For Ti2NiIrSi2 (Pmn2_1), the biaxial strain in the (100) plane is varied until the mean nearest-neighbour distance comes to 2.418 Å within 0.002 Å. Method: r2SCAN, program: VASP. Runs are possible only at the following settings: -3, -1.5, 0, +1.5 and +3 %.

A first run at 0 % gives 2.434 Å. The value so far is too high. Since stretching a crystal usually moves its atoms apart, the next setting was taken on the side this indicates: −3 %, which gave 2.401 Å. By a straight line through the two latest results, the target lies at about −1.5 %. The run at −1.5 %, nearest to it, gives 2.418 Å. This meets the target of 2.418 Å within the tolerance. No further runs were made.